The volume per atom of InCuSe2 (I-42d) depends on the biaxial strain in the (001) plane. Using PET-OMat-S in UPET, we search for the setting that brings it to 25.187 Å³, within 0.030 Å³. Runs are available at -1, 0, +1 and +2 % and at no other settings.

We begin at 0 % and obtain 25.360 Å³. Because the current value is too high and stretching a crystal usually gives it more volume, the setting is moved accordingly. The run at −1 % gives 25.174 Å³. This agrees with the target of 25.187 Å³ within the tolerance, which concludes the search after two runs. An interpolation between the runs places the exact value of 25.187 Å³ at about −0.93 %.